Aim: find among 8 crystals of 5 elements one whose effective electron mass is 0.057 mₑ, within 0.010 mₑ. Candidates are run one by one with vdW-DF-cx in SIESTA. The crystal structures had been relaxed beforehand with r2SCAN.

Values of band gap already calculated for the candidates:

| candidate | structure | band gap (eV) |
|---|---|---|
| Mg2Cd2HgTe3Se2 | C2 | 1.0 |
| Al2GaInSbAs3 | P1 | 0.4 |
| BaHfSnPbO6 | P4/mmm | 1.8 |
| Mg2Cd2HgTeSe4 | C2 | 1.1 |
| Al2GaInSbP3 | P1 | 0.7 |
| Mg2Cd2HgTe2Se3 | P1 | 1.0 |
| KCaCO3F | P-6m2 | 4.6 |
| BaHfSnPbO6 | P4mm | 2.3 |

For crystals of 5 elements, earlier data show a larger effective electron mass mostly accompanying a larger band gap. That trend informs which candidate comes next.

The calculation for KCaCO3F, the first candidate, gives 0.604 mₑ.

That is too high, so a crystal with a smaller band gap is next: Mg2Cd2HgTe3Se2, whose band gap is 1.0 eV. It gives 0.103 mₑ.

By a linear estimate the target sits at a band gap of about 0.7 eV, so the next candidate is Al2GaInSbP3, with 0.7 eV, the nearest of those left. Result: 0.145 mₑ.

The rule of thumb fails for Al2GaInSbP3, whose result is further off than before. So more than band gap is at work here. Carrying on. Since that is too high, Al2GaInSbAs3 is run next for its smaller band gap (0.4 eV). It gives 0.052 mₑ.

That matches the target of 0.057 mₑ. Search closed after four runs.